The question is which pressure brings the lattice parameter b of Zr3TiSe2O6 (Pm) to 3.4911 Å, with a tolerance of 0.0040 Å. It is answered with PBE calculations in VASP. Only the following settings can be computed: 0, 3, 6 and 12 GPa.

At 12 GPa, the first calculation gives 3.4543 Å. The next run uses 6 GPa and gives 3.4885 Å. It was chosen because the value so far is too low and pressure usually shortens the lattice parameters. This run is within the tolerance. No further settings are tried.